### Finding the pressure that gives ZrHf3O8 (R-3m) a chosen mean nearest-neighbour distance

For ZrHf3O8 (R-3m), we look for the pressure at which the mean nearest-neighbour distance comes to 2.158 Å, within 0.002 Å. Each run is a calculation with MACE-MPA-0+D3(BJ) in MACE. Calculations are available only at the following settings: 0, 5, 10 and 15 GPa.

The search begins at 0 GPa, where the result is 2.183 Å. The value so far is too high. Since pressure usually brings the atoms closer together, the next setting should lie on the side this indicates, so we try 5 GPa. It gives 2.170 Å. A straight line through the last two runs reaches the target at about 9.6 GPa. The nearest available setting is 10 GPa, which gives 2.158 Å. This is within the tolerance of the target, so the search ends here.